Identification of a crystal with a specified surface energy among films that contain gallium

A crystal with a surface energy of 0.871 J/m², within a tolerance of 0.070 J/m², is sought among 12 films that contain gallium. Calculations are performed one crystal at a time, with r2SCAN+D3(BJ) in the unnamed plane-wave code.

For each candidate, the mean nearest-neighbour distance has been obtained in earlier calculations. These values are listed here.

| candidate | crystal structure | film | mean nearest-neighbour distance (Å) |
|---|---|---|---|
| AlGa4P5(100) | Imm2 | 5.8 Å | 2.329 |
| GaInP2(11-20) | P3m1 | 4.0 Å | 2.338 |
| Sc4AlGaN6(010) | C2/m | 4.6 Å | 2.093 |
| YGaIn2N4(010) | Cm | 5.4 Å | 2.009 |
| Ga2O3(100) | Pbcn | 7.4 Å | 1.886 |
| Al2GaAsP2(010) | Imm2 | 9.8 Å | 2.354 |
| GaAlN2(100) | P-4m2 | 14.1 Å | 1.880 |
| GaAlP2(110) | I-42d | 3.9 Å | 2.278 |
| GaInS3(11-20) | R3c | 9.5 Å | 2.314 |
| ScGaCu2O4(11-20) | P-3m1 | 7.7 Å | 1.866 |
| GaInAsP(11-20) | R3m | 10.4 Å | 2.408 |
| Ga2SiGeO7(010) | Cm | 12.2 Å | 1.722 |

The choice of candidates is guided by earlier results for films that contain gallium, in which a larger mean nearest-neighbour distance mostly goes with a lower surface energy.

A first calculation for AlGa4P5(100) gave a surface energy of 1.160 J/m².

As the last result is too high, Al2GaAsP2(010), with a larger mean nearest-neighbour distance (2.354 Å), was calculated next and gave 1.095 J/m².

Since the value was above the target, GaInAsP(11-20) was tried next, with a larger mean nearest-neighbour distance of 2.408 Å. The result was 0.847 J/m².

The result lies within the tolerance, and the crystal is taken as the one that was looked for.